This search concerns 11 crystals that contain molybdenum, of which one with a bulk modulus within 7 GPa of 246 GPa is to be found. Each candidate is evaluated separately in UPET with PET-OMat-S.

Earlier calculations provide the volume per atom for every candidate, as shown below.

\begin{tabular}{lrr}
\hline
candidate & structure & volume per atom (Å³) \\
\hline
NbMo & Cmm2 & 16.958 \\
TaMo2CN2 & P3m1 & 10.550 \\
Co5RhMo2 & Amm2 & 12.010 \\
MoSiGe & Cmmm & 14.441 \\
Ta2VMoP4 & Pm & 15.191 \\
CrRu6Mo & Pmm2 & 13.780 \\
NbWMo2 & C2/m & 16.431 \\
VCo4Mo3Si4 & P-43m & 13.961 \\
Ta3Nb4W2Mo & Amm2 & 17.531 \\
PdMoSi2 & P4/mmm & 14.172 \\
W3Mo5N8 & C2/m & 10.101 \\
\hline
\end{tabular}

Earlier results for crystals that contain molybdenum show that those with a larger volume per atom mostly have a lower bulk modulus. This is used to guide the choice of candidates. Ta3Nb4W2Mo was calculated first and yielded 201 GPa. Being below the target, the result points to a smaller volume per atom. For NbWMo2 (volume per atom 16.431 Å³), the calculation gave 243 GPa. A suitable crystal has been found in NbWMo2, with 243 GPa, after two runs in total.